On the biaxial strain in the (100) plane needed for a given effective electron mass in HfO2 (P2_1/c)

To find the biaxial strain in the (100) plane that brings the effective electron mass of HfO2 (P2_1/c) to 1.554 mₑ within 0.008 mₑ, runs with PBE in ABINIT 10.8.3 are made at several settings. Runs could be performed at -1.5, -1, -0.5 and 0 % and at no other settings.

The first run, at 0 %, gives 1.455 mₑ. With the first run placed at the extreme end of the range and its result too low, the search could only move in one direction. -1 % was therefore tried next, giving 1.549 mₑ. Since this is within the tolerance of the target value, the search was complete after two runs.